Which of these 14 crystals of space group Pm that contain sulfur has a band gap of 0.47 eV? We accept anything within 0.08 eV and check candidates one by one with PBEsol calculations in GPAW.

Here is the formation energy for each candidate, known from earlier calculations:

| candidate | formation energy (eV/atom) |
|---|---|
| Zn2Cd2Te3S | −0.3917 |
| In4TeSeS2 | −0.4338 |
| TaWTe3S | −0.3593 |
| Sn4Te2Se3S3 | −0.3096 |
| Pt2TeSeS2 | −0.3904 |
| Fe2TeS3 | −0.5106 |
| Lu3YS3O3 | −2.7961 |
| BaPb3S4O12 | −1.5661 |
| Lu4S3O3 | −2.7688 |
| Cs4Hg2TeS3 | −0.8556 |
| Zr3HfS8 | −1.6045 |
| Ta2W2Te6SeS | −0.3336 |
| Pt3SnTe2Se3S3 | −0.3478 |
| MgHg3S4 | −0.5146 |

Earlier results give a useful rule for crystals of space group Pm that contain sulfur: where the formation energy is higher, the band gap is mostly smaller. We let this guide the choice. First up is Zr3HfS8, with a band gap of 0.90 eV. The result exceeds the target, so a higher formation energy is needed. Cs4Hg2TeS3 has −0.8556 eV/atom and gives 1.76 eV. Cs4Hg2TeS3 doesn't follow the rule of thumb, since its result lies further from the target. So there is more to it than the formation energy. Since the result exceeds the target, the next candidate has a higher formation energy. This is Sn4Te2Se3S3 (−0.3096 eV/atom), which gives 0.00 eV. A straight line through the last two results puts the target at a formation energy of about −0.4554 eV/atom. Of the crystals left, In4TeSeS2 comes closest with −0.4338 eV/atom, and it gives 0.47 eV. That matches the target of 0.47 eV, and we can stop after four runs.